### How to set the biaxial strain in the (010) plane so that HfTiO4 (Pmn2_1) reaches a chosen minimum direct gap

At what biaxial strain in the (010) plane does HfTiO4 (Pmn2_1) reach a minimum direct gap of 3.984 eV, to within 0.002 eV? Calculations with PBEsol in GPAW 26.7.0 can settle this. For this one, runs can be done at -3.6, -2.4, -1.2 and 0 % and nowhere in between.

At -3.6 % the result is 3.987 eV.
Too high on the first try, and that try was already at one end of the range. So the remaining candidates all lie on one side, and the next run uses -1.2 %, giving 3.578 eV.
Between -3.6 % and -1.2 % the value crosses the target, so -2.4 % is next. It comes out at 3.983 eV.
-2.4 % is the answer, with 3.983 eV, reached in three runs.